**Finding a wanted elastic constant C44 among crystals that contain vanadium**

The aim is to find, among 15 crystals that contain vanadium, one with an elastic constant C44 of 40 GPa ± 4 GPa. Candidates are calculated one by one with PET-OMat-S+D3(BJ) in UPET. Earlier calculations give the volume per atom for each candidate. These values are listed below.

| candidate | volume per atom (Å³) |
|---|---|
| VInC2 (P6_3mc) | 13.788 |
| VSnS4 (P3m1) | 19.946 |
| V2Sn2SeS7 (P3m1) | 20.101 |
| V3In3N8 (P-6) | 14.798 |
| VI2 (CdI2 type) | 30.594 |
| VCl2 (CdI2 type) | 20.847 |
| ZrVSnS6 (P3m1) | 20.383 |
| LuVS4 (I4_1/amd) | 22.518 |
| VCoSi (half-Heusler) | 12.854 |
| VAl3O6 (R3) | 9.076 |
| TaVO4 (R-3m) | 9.943 |
| V2Cd2O7 (Fd-3m) | 11.459 |
| V2WMoO10 (P-4) | 13.625 |
| VRuSb (half-Heusler) | 17.794 |
| VBr2 (CdI2 type) | 24.741 |

Earlier data on crystals that contain vanadium show a trend. A larger volume per atom mostly comes with a lower elastic constant C44.

1. A first calculation on VCoSi gives 99 GPa.
2. The value is above the target, so we pick a larger volume per atom. V2Sn2SeS7 has 20.101 Å³ and gives 11 GPa.
3. A straight line through the last two results puts the target at a volume per atom of about 17.713 Å³. Of those left, VRuSb is nearest, with 17.794 Å³. It gives 41 GPa.

This meets the target of 40 GPa. The search ends here.